### Search over pressure for the target Fermi velocity of Sb (Pm-3m)

Runs with PBEsol in VASP determine at which pressure the Fermi velocity of Sb (Pm-3m) equals 16.290 ×10⁵ m/s, within 0.020 ×10⁵ m/s. Our setup supports runs at 0, 1.5, 3, 4.5 and 6 GPa only.

We start at 3 GPa and obtain 16.077 ×10⁵ m/s.
The first result falls short of the target, but one point does not fix the direction. A run at 6 GPa gives 16.299 ×10⁵ m/s.
With the result inside the tolerance around the target of 16.290 ×10⁵ m/s, the search finishes after two runs.